Which of 8 crystals of three elements has a degree of spin polarisation near the Fermi level of 45.9 %, within 1.0 %? The degree of spin polarisation near the Fermi level was calculated with N12 in VASP 6.6.1, one candidate at a time. Be aware that the structures were not relaxed with the same method. The relaxation was done earlier with PBEsol. The mean atomic mass of every candidate is already known and is listed below.

| candidate | structure | mean atomic mass (u) |
|---|---|---|
| Ni3Ag4Ir | R3m | 100.0 |
| Co2PdPt | Pmmm | 104.8 |
| CoNi3Ag4 | R3m | 83.3 |
| Ni3Ag4Mo | R3m | 87.9 |
| Ni3Ag4Rh | R3m | 88.8 |
| MnGaNi2 | I4/mmm | 60.5 |
| Fe2PdPt | Pmmm | 103.3 |
| Mn2PdPt | Pmmm | 102.8 |

Among crystals of three elements, a higher mean atomic mass has mostly gone with a higher degree of spin polarisation near the Fermi level in earlier results, and the search uses this.

1. The search begins with Ni3Ag4Mo, which gives 27.9 %.
2. Below the target, so the search turns to a higher mean atomic mass. For Fe2PdPt, with a mean atomic mass of 103.3 u, the result is 50.6 %.
3. A linear estimate from the last two results points to a mean atomic mass near 100.1 u. The closest remaining candidate is Ni3Ag4Ir, at 100.0 u, which yields 35.8 %.
4. Drawing a straight line through the two most recent results gives a mean atomic mass of roughly 102.3 u. Among those left, Mn2PdPt (102.8 u) is nearest, and its result is 46.0 %.

So this is the crystal we were after, and no further candidates need checking.